# Matching a required minimum direct gap within crystals of three elements

Among 12 crystals of three elements, a crystal with a minimum direct gap of 2.7 eV (tolerance 0.1 eV) is sought. Candidates are calculated one after the other with PBEsol using VASP. For each candidate, the formation energy from earlier calculations is given in the table below.

```
candidate                  formation energy (eV/atom)
YCuO2 (R-3m)                                  -2.4498
BiPO4 (Cmcm)                                  -2.0426
CsInS2 (I4/mcm)                               -0.9387
KLiSe (P4/nmm)                                -1.2209
MgZn3O4 (Pmmm)                                -1.7445
TaAgO3 (cubic perovskite)                     -2.0166
SiGeO4 (P6_3mc)                               -2.2208
MgSc2S4 (spinel)                              -1.8201
KLuTe2 (I4/mcm)                               -1.0995
TiAlAu (half-Heusler)                         -0.4626
BiSbSe3 (C2)                                  -0.2318
In6TeO12 (R-3)                                -1.5850
```

Earlier results for crystals of three elements show that a higher formation energy mostly goes with a smaller minimum direct gap. This is used to guide the choice of candidates.

1. A first calculation is made for BiSbSe3, giving 0.6 eV.
2. Too low a value calls for a lower formation energy, and In6TeO12, with -1.5850 eV/atom, is calculated next, yielding 1.2 eV.
3. As the value lies below the target, YCuO2 is selected, having a lower formation energy of -2.4498 eV/atom. It gives 2.7 eV.

This crystal is accordingly taken as the one that was looked for, and no further crystals are examined.